Goal: find, among 10 sheets that contain arsenic, a crystal whose electron affinity is 4.6 eV give or take 0.1 eV. Method: PBE+D3(BJ), code: VASP, one crystal per run.

From earlier calculations we already know the mean nearest-neighbour distance of every candidate. Here they are:

```
candidate	form	mean nearest-neighbour distance (Å)
Zn2AsBr	single layer	2.448
Bi4AsTe4Cl	single layer	3.023
As2S3	2 layers	2.285
ScAsS3	single layer	2.388
As2O3	3 layers	1.809
BiAsN2F2	2 layers	1.832
SbAsI6	single layer	2.897
SbAsTe2Se	2 layers	2.882
As2Te3	2 layers	2.741
As4Se3S3	single layer	2.426
```

To pick candidates we lean on earlier results for sheets that contain arsenic: those with a larger mean nearest-neighbour distance mostly have a larger electron affinity. The first candidate is SbAsTe2Se. Its electron affinity comes out as 4.2 eV. To bring the value up we choose a larger mean nearest-neighbour distance: Bi4AsTe4Cl has 3.023 Å and gives 4.6 eV. That is close enough to 4.6 eV, and this crystal is the one we were after.